The question taken up next concerns Zr2Pb3O7 (I4/mmm): which pressure gives it a lattice parameter a of 4.1072 Å, to within 0.0050 Å? It is settled by calculations with r2SCAN in VASP. Calculations are available at 0, 3, 6 and 12 GPa and at no other settings.

The search opens with a run at 0 GPa, which gives 4.1567 Å. It is known that pressure usually shortens the lattice parameters. Given a value that is too high, the search turns to 3 GPa, where the result is 4.1300 Å. A linear estimate from the last two results puts the target near 5.6 GPa. The closest setting that can be used is 6 GPa, where the result is 4.1055 Å. With this result inside the tolerance, the search stops here, having taken three runs.